**Candidates from films with (11-20) faces that contain sulfur with a prescribed electron affinity**

We sought, among 13 films with (11-20) faces that contain sulfur, a crystal with an electron affinity of 3.06 eV, within 0.07 eV. The electron affinity was calculated for one candidate at a time with PBEsol in the unnamed code. For reference, the values of band gap obtained in earlier calculations are summarised below for all candidates.

```json
[
  {"candidate": "La2MgHfSO5(11-20)", "crystal structure": "–", "film": "11 Å, S at the surface", "band gap (eV)": 3.051},
  {"candidate": "ScTlS2(11-20)", "crystal structure": "P6_3/mmc", "film": "7.5 Å", "band gap (eV)": 1.659},
  {"candidate": "AlAgS2(11-20)", "crystal structure": "P3m1", "film": "8.7 Å", "band gap (eV)": 1.422},
  {"candidate": "MgCdSeS(11-20)", "crystal structure": "P3m1", "film": "16.7 Å", "band gap (eV)": 1.978},
  {"candidate": "MgZn2CdS4(11-20)", "crystal structure": "P3m1", "film": "3.9 Å", "band gap (eV)": 2.896},
  {"candidate": "Zn5Te2Se2S(11-20)", "crystal structure": "R3m", "film": "6.1 Å", "band gap (eV)": 1.760},
  {"candidate": "InCdSbS(11-20)", "crystal structure": "R3m", "film": "11.0 Å", "band gap (eV)": 0.831},
  {"candidate": "Mg2TeS(11-20)", "crystal structure": "P3m1", "film": "4.3 Å", "band gap (eV)": 2.604},
  {"candidate": "Cd3SeS2(11-20)", "crystal structure": "P-3m1", "film": "7.7 Å", "band gap (eV)": 0.185},
  {"candidate": "ZnS(11-20)", "crystal structure": "R3m", "film": "7.6 Å", "band gap (eV)": 2.614},
  {"candidate": "CuSiAsS(11-20)", "crystal structure": "R3m", "film": "7.5 Å", "band gap (eV)": 0.424},
  {"candidate": "Zn2BeSe2S(11-20)", "crystal structure": "P3m1", "film": "3.8 Å", "band gap (eV)": 3.099},
  {"candidate": "Zn2CdHgS4(11-20)", "crystal structure": "P3m1", "film": "9.8 Å", "band gap (eV)": 1.546}
]
```

Among films with (11-20) faces that contain sulfur, a larger band gap has in earlier results mostly gone with a smaller electron affinity. The selection of candidates was guided accordingly.

The calculation for MgCdSeS(11-20), the first candidate, gives 4.22 eV. Since the result is too high, a candidate with a larger band gap was selected, namely Zn2BeSe2S(11-20) (3.099 eV), which gives 3.06 eV. This is the crystal sought, identified after two runs.